Out of 10 crystals of space group P-1, one with a minimum direct gap of 1.2 eV is sought, within 0.2 eV. Each candidate is calculated in turn with r2SCAN in VASP. The crystal structures were relaxed beforehand with PBEsol. The candidates and their known mean atomic masses are as follows.

| candidate | mean atomic mass (u) |
|---|---|
| Ca2MgBi2H4O10 | 36 |
| Ca2MgP2H4O10 | 17 |
| Ca2MgAs2H4O10 | 22 |
| Ca2MgSb2H4O10 | 27 |
| VCdBiO6 | 52 |
| TaVCdO6 | 49 |
| Y6NiI10 | 109 |
| LiMn3CrO8 | 27 |
| Al2Fe3Si3 | 38 |
| NaV4SbO12 | 30 |

In crystals of space group P-1, as earlier results show, the minimum direct gap mostly falls as the mean atomic mass rises: a higher mean atomic mass goes with a smaller minimum direct gap. This guides the search. The search starts with NaV4SbO12, which gives 1.6 eV. That is too high, so the next candidate has a higher mean atomic mass: Ca2MgBi2H4O10, with 36 u. It gives 1.9 eV. Contrary to the rule of thumb, Ca2MgBi2H4O10 takes the value away from the target. So the mean atomic mass does not settle everything. The search proceeds. Since the value is too high, TaVCdO6 is chosen next for its higher mean atomic mass, 49 u. It gives 2.6 eV. This is against the rule of thumb: TaVCdO6 lies further from the target. Other factors besides the mean atomic mass matter. The search continues. Since the value is too high, VCdBiO6 is chosen next for its higher mean atomic mass, 52 u. It gives 1.2 eV. This crystal meets the target, which ends the search after four runs.